# Finding a prescribed surface energy within films with (10-10) faces

Among 9 films with (10-10) faces, we seek one with a surface energy of 0.5 J/m² (within 0.1 J/m²). Candidates are calculated singly, with PBE in the unnamed code, until one meets this. The following table shows the mean nearest-neighbour distance of the candidates, as found in earlier calculations.

| candidate | crystal structure | film | mean nearest-neighbour distance (Å) |
|---|---|---|---|
| TiAgGe(10-10) | P-62m | 11.7 Å | 2.6086 |
| HfAl2(10-10) | P6_3/mmc | 9.1 Å | 2.7288 |
| Zn3Cd3TeSe3S2(10-10) | P31m | 12.6 Å | 2.4488 |
| MgAlAu2(10-10) | P6_3/mmc | 7.6 Å | 2.6492 |
| Hf2InC(10-10) | P6_3/mmc | 5.8 Å | 2.4482 |
| SiO2(10-10) | P3_121 | 7.2 Å | 1.5693 |
| Ti2O(10-10) | CdI2 type | 15.5 Å | 2.1004 |
| VMoN2(10-10) | P6_3/mmc | 4.8 Å | 2.0173 |
| SnPb2Te2Se(10-10) | P-3m1 | 15.7 Å | 3.0228 |

The choice is guided by earlier results for films with (10-10) faces, in which those with a larger mean nearest-neighbour distance mostly have a lower surface energy. The first candidate is Ti2O(10-10), whose surface energy comes out as 2.6 J/m². That is too high, so the next candidate is a crystal with a larger mean nearest-neighbour distance: HfAl2(10-10), whose mean nearest-neighbour distance is 2.7288 Å. It gives 1.7 J/m². The result is above the target. We therefore move to a larger mean nearest-neighbour distance and take SnPb2Te2Se(10-10) (3.0228 Å), which gives 0.3 J/m². This brings the search to a close after three runs. The target was 0.5 J/m², and the results indicate that the wanted crystal should have a mean nearest-neighbour distance between 2.7288 Å and 3.0228 Å. Since no untried candidate lies between these values, nothing further is computed. The best approach came from SnPb2Te2Se(10-10), at 0.3 J/m².